Among 9 crystals of four elements, we want one whose formation energy is −2.6257 eV/atom, within 0.0900 eV/atom. The formation energy is calculated for each candidate in turn, with PBEsol in VASP.

Here is the known mean atomic mass for every candidate.

| candidate | mean atomic mass (u) |
|---|---|
| CdCoIrSi (P4mm) | 97.9 |
| Sr2Al2GaGe (Pmm2) | 61.9 |
| LaFe2BiO6 (R3) | 55.6 |
| MgHgAs2O7 (C2) | 44.2 |
| SnBiPS6 (R3) | 61.2 |
| KNb4O5F (P4/mmm) | 46.3 |
| LiTiCrO4 (Imma) | 24.4 |
| ZnGeAsP (R3m) | 61.0 |
| Cs4SnTe3S (R3m) | 118.4 |

Earlier work on crystals of four elements gives a useful rule of thumb: higher mean atomic mass, mostly higher formation energy. That is what steers the next pick.

Starting with CdCoIrSi, we get a formation energy of −0.3257 eV/atom. The result is above target, so a lower mean atomic mass is called for. LiTiCrO4 has 24.4 u and comes out at −2.5898 eV/atom. That matches the target of −2.6257 eV/atom, and the search ends with this crystal.